**Finding the pressure that gives H2C4SN (P2_1/c) a chosen minimum direct gap**

Our task is to find the pressure for which the minimum direct gap of H2C4SN (P2_1/c) comes to 2.86 eV, allowing a deviation of 0.02 eV. The calculations are done with r2SCAN+D3(BJ) in the unnamed plane-wave code. Runs were not possible at arbitrary settings. We could use 0, 2, 4 and 6 GPa and no others.

The first run, at 0 GPa, gives 3.10 eV. With the starting setting at one extreme and its result too high, the remaining options all lay in one direction. Following that direction, 2 GPa was run next and gave 2.96 eV. Drawing a straight line through the last two results, we expect the target near 3.4 GPa. We take the closest setting we can, 4 GPa, and get 2.86 eV. The value is within the tolerance, which completes the search after three runs.